Finding a target effective electron mass among crystals of space group I-42m

Among 8 crystals of space group I-42m, I searched for one with an effective electron mass within 0.010 mₑ of 0.078 mₑ, calculating the candidates one at a time with PBEsol in VASP. Earlier calculations give the band gap of all candidates, as listed below.

\begin{tabular}{lr}
\hline
candidate & band gap (eV) \\
\hline
ZrHf3Se8 & 0.558 \\
Mg2InAgS4 & 1.631 \\
Cu2HgSiS4 & 0.501 \\
KHf2SbO6 & 1.850 \\
SrCaSn2O6 & 2.041 \\
AlCd2AgTe4 & 0.860 \\
Na2CaSiO4 & 3.792 \\
Li4TiS4 & 2.364 \\
\hline
\end{tabular}

I relied on a trend seen in earlier results for crystals of space group I-42m: where the band gap is larger, the effective electron mass is mostly larger as well. The first candidate is SrCaSn2O6, and its effective electron mass comes out as 0.297 mₑ. Too high, so I looked for a smaller band gap and took Mg2InAgS4 (1.631 eV). The result is 0.199 mₑ. The linear estimate from the last two results is a band gap of about 1.125 eV. Among the remaining crystals, AlCd2AgTe4 with 0.860 eV is nearest, and its result is 0.079 mₑ. This crystal meets the target of 0.078 mₑ, and I ended the search here.